Our task is to find, among 9 crystals of space group P6_3mc that contain oxygen, a crystal whose density equals 3.80 g/cm³ within 0.10 g/cm³. Calculations with PBEsol in Quantum ESPRESSO are carried out for one candidate at a time.

The table below gives the mean atomic mass of every candidate, which is known beforehand.

| candidate | mean atomic mass (u) |
|---|---|
| BaGeO3 | 52 |
| Sc2SeSO | 43 |
| SiGeO4 | 27 |
| Ti3NbO8 | 30 |
| Mg2Ti3O8 | 25 |
| ZrSiO4 | 31 |
| Zn2Co3O8 | 34 |
| HfSiO4 | 45 |
| BaPtO3 | 76 |

Earlier results for crystals of space group P6_3mc that contain oxygen show that those with a higher mean atomic mass mostly have a higher density as well. This guides the choice of the next candidate.

For Ti3NbO8, the first candidate, the density is found to be 4.35 g/cm³. This is too high, so a crystal with a lower mean atomic mass is taken next: Mg2Ti3O8, with a mean atomic mass of 25 u. It gives 3.77 g/cm³. The result matches the target of 3.80 g/cm³ within the tolerance, so this is the crystal we were looking for.